At which biaxial strain in the (0001) plane does the in-plane stress of NiIBr (R3m) reach -2.041 GPa, within 0.200 GPa? We answer this with rev-vdW-DF2 calculations in VASP 6.6.1. Keep in mind that runs can be done at -2, -1, +1 and +2 % and nowhere in between.

The first run, at +1 %, gives 0.928 GPa. Because more stretching needs more tensile stress, a value that is too high points to -2 %. That run gives -2.070 GPa. The result is within the tolerance, so no more runs are needed. The search took two runs.